This search looks for the pressure at which the volume per atom of Zr2WMoS8 (P3m1) comes to 18.33 Å³, within 0.05 Å³. Each run uses PBE+D3(BJ) in VASP 6.6.1. Only the values 0, 1, 2 and 3 GPa can be sampled in the calculations.

The first run, at 0 GPa, gives 19.35 Å³. The last value was too high. It is known that pressure lowers the volume per atom. This points to 1 GPa as the next setting. The run gave 18.94 Å³. The last step went the right way but not far enough. The next run is at 2 GPa, further on, and gives 18.60 Å³. The last two runs, joined by a straight line, point to about 2.8 GPa. At 3 GPa, the nearest available setting, the result is 18.30 Å³. This result lies close enough to the target of 18.33 Å³. The search stops after four runs.